Among 13 crystals of space group R3m, one with a volume per atom of 22.50 Å³ within 0.70 Å³ is sought. SevenNet-0 calculations in SevenNet, one candidate at a time.

The candidates with their known mean atomic mass:

```
candidate   mean atomic mass (u)
Zn2SeS                        60
ZnCuSe2                       72
SrCaIr3O8                     64
MgFe4NiO8                     31
Ca2ClF3                       29
AlB4P4N                       21
K2Na3CuSb2                    57
In7As2P5                      79
ScFeSb2O6                     44
ZnCuO2                        40
LaLuPCl                       95
AlAuAsI                      106
Hf2TiN2                       87
```

For crystals of space group R3m, earlier results link a higher mean atomic mass mostly to a larger volume per atom. The choice of candidates follows this.

Candidate 1 is ZnCuO2, with a volume per atom of 12.05 Å³.

Below the target, so a higher mean atomic mass is tried next. In7As2P5, at 79 u, gives 27.26 Å³.

The last two results, joined linearly, point to a mean atomic mass of about 67 u. Of those left, SrCaIr3O8 is closest (64 u). Result 13.89 Å³.

A straight line through the last two results puts the target at a mean atomic mass of about 74 u. Nearest among those left is ZnCuSe2 (72 u), giving 22.37 Å³.

Match found after four runs: this crystal meets 22.50 Å³ within tolerance.